## Finding the thickness of a film with (311) faces that gives Li2O (antifluorite) a chosen band gap

The task is to find the thickness of a film with (311) faces at which the band gap of Li2O (antifluorite) reaches 2.246 eV, within 0.030 eV. We answer this with PBEsol calculations in Quantum ESPRESSO. The workflow can run calculations only at 5.5, 9.7, 13.8 and 18 Å.

We start at 18 Å and obtain 2.755 eV. The first run used the setting at one end of the available range, and its result was too high. That leaves only the settings on one side, so the workflow moves on to 13.8 Å, which gives 2.746 eV. The last step went the right way but not far enough, so the next run is at 9.7 Å, further on. It gives 2.669 eV. We moved in the right direction but are not there yet. Going further, to 5.5 Å, gives 2.229 eV. With that, the target is reached within the tolerance and the workflow stops.